A search was undertaken among 12 crystals of space group Cm for a formation energy of −2.782 eV/atom, within 0.100 eV/atom. Candidates are treated individually, with MACE-MPA-0 in MACE 0.3.16. For each candidate, the mean nearest-neighbour distance has been determined in earlier calculations. These values are as follows.

| candidate | mean nearest-neighbour distance (Å) |
|---|---|
| Pb2Sb2Te3S2 | 2.820 |
| Zn4Hg4Se3S5 | 2.441 |
| AlGa7As5P3 | 2.419 |
| Al5Ni2Cu2Ir | 2.463 |
| Al5CoAg | 2.545 |
| GaIn5As5N | 2.458 |
| Zr2SiGe3 | 2.659 |
| Ta3Nb4VC2N6 | 2.184 |
| Ca2Mg4Bi3As | 2.896 |
| GaBiO3 | 1.982 |
| La2SiGeO7 | 1.825 |
| Si3Ge13 | 2.438 |

The choice among the candidates draws on earlier results for crystals of space group Cm, in which those with a larger mean nearest-neighbour distance mostly also have a higher formation energy.

The search started from AlGa7As5P3, for which the calculated formation energy is −0.399 eV/atom.

Since the value exceeds the target, the next candidate was chosen with a smaller mean nearest-neighbour distance. This is La2SiGeO7, at 1.825 Å, and the result was −3.050 eV/atom.

Joining the last two results by a straight line gives a mean nearest-neighbour distance of about 1.885 Å for the target. Among those left, GaBiO3 (1.982 Å) is nearest, and its result was −1.701 eV/atom.

The search now ends without a result. According to the results so far and the rule that directed the search, a mean nearest-neighbour distance between 1.825 Å and 1.982 Å would be needed. None of the candidates not yet tried has a value in that range. The closest result belongs to La2SiGeO7, with −3.050 eV/atom.